Among 13 crystals that contain arsenic, one with an effective hole mass of 0.60 mₑ is sought, within 0.02 mₑ. The candidates are calculated one by one with WC in SIESTA. For reference, the table gives the minimum direct gap of all candidates. The numbers are from earlier calculations.

| candidate | structure | minimum direct gap (eV) |
|---|---|---|
| LiBeAs | P4/nmm | 1.43 |
| In5AsP4 | I-4m2 | 0.41 |
| MgSnAs2 | I-42d | 0.41 |
| Li4AsH | I4_1/a | 1.34 |
| Al6SbAs5 | Cm | 1.04 |
| Al2AsP | R3m | 2.17 |
| Al5AsP4 | Imm2 | 1.30 |
| Na4HgAs2 | R-3m | 0.71 |
| Zn2AsI | R3m | 0.32 |
| CuAsS2 | P3m1 | 0.83 |
| Al5As3P2 | Imm2 | 1.38 |
| AlGa2As2P | P3m1 | 0.97 |
| Al7Sb2As2P3 | R3m | 0.68 |

For crystals that contain arsenic, earlier data link minimum direct gap and effective hole mass. A larger minimum direct gap mostly comes with a larger effective hole mass. The search follows this link. First, Li4AsH is calculated. It gives 0.88 mₑ. This is too high. So a crystal with a smaller minimum direct gap is next: Na4HgAs2, with 0.71 eV. It gives 0.59 mₑ. The result is within the tolerance of the target. This crystal is the answer, found after two runs.